Identification of a crystal with a specified minimum direct gap among crystals that contain antimony

This search concerns 14 crystals that contain antimony, of which one with a minimum direct gap within 0.07 eV of 2.59 eV is to be found. Each candidate is evaluated separately in SIESTA with AM05.

For each candidate, the volume per atom has been obtained in earlier calculations. These values are listed here.

| candidate | volume per atom (Å³) |
|---|---|
| K2TaSbO6 (Fm-3m) | 12.827 |
| AlIn2Sb3 (Imm2) | 33.139 |
| Al2SbP (P-4m2) | 24.922 |
| AlInSbAs (Pmm2) | 29.007 |
| Al2B3Sb5 (I-4m2) | 22.347 |
| Cs5Sr2Sb3 (I4/mmm) | 47.959 |
| Mg4SbNCl2 (I-4m2) | 19.877 |
| AlGa2Sb3 (Cm) | 29.383 |
| Al3GaSb4 (Cm) | 29.564 |
| Li3Zn2SbO6 (C2/m) | 9.834 |
| KMgSb (P4/nmm) | 31.858 |
| TaSbO5 (P2/m) | 14.123 |
| TaAg2SbO6 (R-3) | 12.087 |
| Al5InSb6 (P31m) | 30.495 |

Earlier results for crystals that contain antimony show that those with a larger volume per atom mostly have a smaller minimum direct gap. This is used to guide the choice of candidates. The search begins with K2TaSbO6, giving 1.95 eV. To bring the value up, the next pick had a smaller volume per atom. It was Li3Zn2SbO6, whose volume per atom was 9.834 Å³, and the result was 2.56 eV. The target of 2.59 eV is thereby met within the tolerance, and this crystal is identified as the one sought.